We look for the strain along [001] under uniaxial stress that brings the mean nearest-neighbour distance of SiGeO4 (P2_1/c) to 1.826 Å, within 0.001 Å, using rigid-ion Morse calculations in LAMMPS 22 Jul 2025. Runs are possible only at the following settings: 0, +0.75, +1.5 and +2.25 %.

The search starts at 0 %, which gives 1.833 Å.

The value from the first run, taken at an end of the range, is too high. This leaves the settings on one side only, and +0.75 % comes next, giving 1.830 Å.

The last two runs give a linear estimate of about +1.75 %. At +1.5 %, the nearest available setting, the result is 1.826 Å.

The result is close enough to 1.826 Å, and the search is complete after three runs.